Finding the strain along [001] under uniaxial stress at which ScAlN2 (Cm) reaches a target uniaxial stress

The aim is to find the strain along [001] under uniaxial stress at which the uniaxial stress of ScAlN2 (Cm) equals 2.4 GPa to within 0.2 GPa. I use r2SCAN calculations carried out with VASP 6.6.1. The settings available to me were -3, -1.5, +1.5 and +3 %, and I have no results in between.

I begin at +1.5 %, where I find 1.0 GPa.

At this point my result was too low. It is known that more stretching needs more tensile stress, so the next setting I chose was +3 %, and it yielded 2.4 GPa. The result agrees with 2.4 GPa within the tolerance, which concluded the search. In total I made two runs.